Which biaxial strain in the (001) plane brings the volume per atom of NaAg3I4 (P-43m) to 36.196 Å³ within 0.010 Å³? Runs with PBEsol in SIESTA answer this. The available settings are -1.5, -0.75, 0, +0.75 and +1.5 %. No other settings can be run.

Starting at -0.75 % yields 36.298 Å³. Because stretching a crystal usually gives it more volume, a result that is too high calls for a move toward -1.5 %. That run gives 36.201 Å³. The value is close enough. The search ends after two runs.